Among 8 crystals of space group P6/mmm that contain silicon, we want one whose maximum zone-centre phonon frequency without LO shift comes to 257 cm⁻¹, within 8 cm⁻¹. Calculations run one candidate at a time with MACE-MPA-0 in MACE 0.3.16.

We already have the mean nearest-neighbour distance for all candidates from earlier calculations. Here they are:

| candidate | mean nearest-neighbour distance (Å) |
|---|---|
| BaHfIr6Si4 | 2.557 |
| LaAg3Si2 | 2.803 |
| GdAg3Si2 | 2.773 |
| BaZrIr6Si4 | 2.560 |
| BaNbIr6Si4 | 2.542 |
| CaZrIr6Si4 | 2.542 |
| BaTiIr6Si4 | 2.547 |
| GdRu3Si2 | 2.557 |

Past results for crystals of space group P6/mmm that contain silicon point the way: a larger mean nearest-neighbour distance has mostly come with a lower maximum zone-centre phonon frequency without LO shift, and the choice follows from that. To start, we calculate LaAg3Si2 and get 235 cm⁻¹. Below the target. GdAg3Si2 has a smaller mean nearest-neighbour distance, 2.773 Å, and gives 260 cm⁻¹. With that, the crystal we were after is found, after two runs.